Going through crystals that contain hydrogen to match a band gap

Which of 12 crystals that contain hydrogen has a band gap of 7.61 eV, within 0.10 eV? To find out, we run HSE06@PBE calculations in GPAW 26.7.0, one candidate per run. Just so it's clear where the structures come from, they had been relaxed with r2SCAN+D3(BJ) beforehand, not with the method used for these values.

Each candidate comes with a known mean atomic mass:

| candidate | structure | mean atomic mass (u) |
|---|---|---|
| H2SeO3 | P1 | 21.50 |
| Si2H2O3 | R-3 | 15.17 |
| LiHO | P4/nmm | 7.98 |
| TeH3CCl3 | P2_1/c | 31.12 |
| H2O | P4_2nm | 6.00 |
| Ge2H2O3 | R-3 | 27.90 |
| CdH2O2 | P-3m1 | 29.28 |
| H2S | P4_2nm | 11.36 |
| SnH4N2F2 | C2/m | 20.97 |
| H2O | I4_1/amd | 6.00 |
| HO | P4_12_12 | 8.50 |
| Mg2H2O3 | P-3m1 | 14.09 |

So for crystals that contain hydrogen, earlier results say the mean atomic mass and the band gap mostly move in opposite directions. A higher mean atomic mass tends to mean a smaller band gap, and we pick on that basis. The first candidate is H2SeO3, and it gives 6.02 eV. Below the target. Next is Mg2H2O3, whose mean atomic mass is lower at 14.09 u, giving 6.00 eV. That didn't go as expected. With Mg2H2O3 we landed further from the target, so clearly the mean atomic mass isn't all that matters. Since the value is too low, H2O (P4_2nm) is calculated next for its lower mean atomic mass of 6.00 u. The result is 7.66 eV. That matches 7.61 eV, so the search ends here after three runs.